We want to know at which share of Ta replaced by Nb the density of TaN (WC type) comes to 12.9 g/cm³, allowing a deviation of 0.3 g/cm³. Calculations with r2SCAN+D3(BJ)-ATM+SOC in the unnamed plane-wave code give the answer. You may choose only among 0, 33.3, 66.7 and 100 %, since no other settings can be run.

As a starting point, we take 100 %. The result is 8.2 g/cm³. The first run used a setting at one end of the range, and its value came out too low. Only settings on one side remain, so the next run uses 33.3 %. It gives 12.8 g/cm³. Since this is close enough to 12.9 g/cm³, the search is complete.